Search for the share of Ti replaced by Cr that gives TiFeS2 (P-3m1) the wanted maximum atomic spin moment

Calculations with LDA (VASP 6.6.1) were used to establish which share of Ti replaced by Cr brings the maximum atomic spin moment of TiFeS2 (P-3m1) to 2.49 μB, with a tolerance of 0.03 μB. The geometries used here come from an earlier relaxation with PBE. Only the settings 0, 25, 50, 75 and 100 % were accessible in the calculations.

The search begins at 0 %, where the result is 2.18 μB. The first run was made at one end of the available range, and its result was too low. Only settings on one side of it therefore remain, and the next run uses 25 %, which gives 2.50 μB.

The result meets the target of 2.49 μB within the tolerance, which ends the search. By interpolation, the setting that gives exactly 2.49 μB is close to 24.2 %.